The aim is a volume per atom of 21.432 Å³ for Ga8As4P3N (R3m), within 0.030 Å³, and the setting to vary is the biaxial strain in the (0001) plane. Each run is a MACE-MPA-0 calculation in MACE 0.3.16. For this question I work with the settings -0.75, 0, +0.75 and +1.5 % only, because those are the ones at which a run can be done.

To start, I take 0 % and get 20.968 Å³.
The current result is too low. I use the fact that stretching a crystal usually gives it more volume, so +1.5 % is the natural next step. It gives 21.414 Å³.
That is within the tolerance, so I stop here.